## Selecting among crystals of space group P6_3/mmc that contain oxygen by effective hole mass

The task is to find, among 9 crystals of space group P6_3/mmc that contain oxygen, a crystal with an effective hole mass of 2.1 mₑ. The tolerance is 0.1 mₑ. The calculations use r2SCAN in GPAW 26.7.0, one candidate at a time. For each candidate, earlier calculations provide the minimum direct gap. The table collects these values.

| candidate | minimum direct gap (eV) |
|---|---|
| ScAlCd4O7 | 0.9 |
| Ba3Ta2PbO9 | 3.5 |
| LiO | 2.8 |
| YInCd2O5 | 1.4 |
| GaInO3 | 2.3 |
| AlInO3 | 3.4 |
| Ba3SrTa2O9 | 4.4 |
| Mg4ScAlO7 | 4.3 |
| LuAlO3 | 4.6 |

For crystals of space group P6_3/mmc that contain oxygen, earlier results link minimum direct gap and effective hole mass. When the minimum direct gap is larger, the effective hole mass is mostly smaller. This guides the search. First, GaInO3 is calculated. Its effective hole mass is 1.5 mₑ. The value is too low. We therefore choose a crystal with a smaller minimum direct gap. That crystal is YInCd2O5, with 1.4 eV. It gives 1.7 mₑ. This result is too low. A crystal with a smaller minimum direct gap is tried next. That is ScAlCd4O7, with a minimum direct gap of 0.9 eV. It gives 4.4 mₑ. The search ends here without a match. The results so far, together with the rule that guided the search, place the wanted minimum direct gap between 0.9 eV and 1.4 eV. None of the untried candidates has a minimum direct gap in that range. The closest result was that of YInCd2O5, at 1.7 mₑ.